A screen of crystals that contain tantalum for a desired density of states near the Fermi level

Which of 13 crystals that contain tantalum reaches a density of states near the Fermi level of 0.301 states/eV per atom, within 0.020 states/eV per atom? To answer this, the density of states near the Fermi level is calculated with r2SCAN in VASP, one candidate after another.

Already known for each candidate is the mean atomic mass, which the following table lists.

| candidate | mean atomic mass (u) |
|---|---|
| TaSi3Ge2C2 (Pm) | 54.31 |
| Ta2WMoP4 (Pmm2) | 95.70 |
| ZrTaC2 (P4/mmm) | 74.05 |
| Zr3TaAl2C2 (P3m1) | 66.58 |
| TaPtIrW (Pmm2) | 188.02 |
| TiTa2Si6 (C222) | 64.25 |
| Hf2TaN3 (Cm) | 96.66 |
| TiTa2VC4 (P4/mmm) | 63.59 |
| TiTa2C3 (Immm) | 74.30 |
| Ta5W3 (Cmm2) | 182.03 |
| TiTa4Mo5 (P4/mmm) | 125.14 |
| TaO2 (I4_1/amd) | 70.98 |
| Ti2TaPd3Ge3 (Amm2) | 90.43 |

Among crystals that contain tantalum, a higher mean atomic mass has mostly gone together with a higher density of states near the Fermi level in earlier results, which provides a guide for the search. The search begins with Hf2TaN3, whose density of states near the Fermi level comes out as 0.445 states/eV per atom. With the value too high, the next choice is Zr3TaAl2C2, which has a lower mean atomic mass of 66.58 u and gives 0.344 states/eV per atom. The result is too high, so a candidate with a lower mean atomic mass is needed, and TaSi3Ge2C2, at 54.31 u, gives 0.289 states/eV per atom. With this result, the crystal in question is identified as the one that was sought, after three runs in total.